The question here is at which pressure the mean nearest-neighbour distance of Ti3TaNb4Ru8 (P4mm) reaches 2.628 Å, within 0.002 Å, and we answer it with r2SCAN calculations in VASP 6.6.1. We're limited here, because the only settings available for a run are 0, 4, 8 and 16 GPa.

Beginning at 0 GPa, the result is 2.675 Å.

The value so far is too high, and since pressure usually brings the atoms closer together, the next setting to try is 4 GPa, which gives 2.663 Å.

From the last two runs, a straight line suggests about 15.7 GPa. So 16 GPa is next, being the nearest we have, and it comes out at 2.627 Å.

That is close enough, and with three runs made the search is finished.